Which of 13 films that contain silver has an electron affinity of 2.89 eV, within 0.07 eV? The electron affinity is calculated with r2SCAN in the unnamed code, one candidate at a time. The following table shows the mean nearest-neighbour distance of each candidate. These values come from earlier calculations.

```
candidate	crystal structure	film	mean nearest-neighbour distance (Å)
Ga2Ag2TeS3(110)	–	8 Å, Te at the surface	2.38
BaTiAg2S4(010)	I222	7.0 Å	2.43
KAgSb2S4(100)	C2	13.6 Å	2.54
Cs3K2AgSb2(11-20)	R-3m	9.3 Å	3.23
In2AgAsSe2(100)	I-4m2	4.3 Å	2.55
InCdAgSe3(010)	Cm	6.4 Å	2.57
GaAg2BS4(100)	I-4	8.2 Å	2.10
In2CuAgTe2Se2(100)	C2	15.2 Å	2.55
GaAgBrN(11-20)	R3m	5.0 Å	2.08
Na3Ag2Cl5(010)	Immm	8.3 Å	2.75
ZnGaAgSe3(010)	Cm	4.0 Å	2.38
TlAgSe(010)	Pnma	4.6 Å	2.72
CuAgCl2(001)	–	11 Å, Cu at the surface	2.47
```

The choice of candidates draws on a trend seen in films that contain silver. There, a larger mean nearest-neighbour distance mostly goes with a smaller electron affinity. The search opens with GaAgBrN(11-20). Its electron affinity is 4.74 eV. That is too high, so the next candidate should have a larger mean nearest-neighbour distance. The choice is Na3Ag2Cl5(010), whose mean nearest-neighbour distance is 2.75 Å. It gives 2.76 eV. A linear estimate from the last two results points to a mean nearest-neighbour distance near 2.71 Å. The closest remaining candidate is TlAgSe(010), with 2.72 Å. Its result is 2.87 eV. It lies within the tolerance, so this is the crystal that was sought. The search took three runs.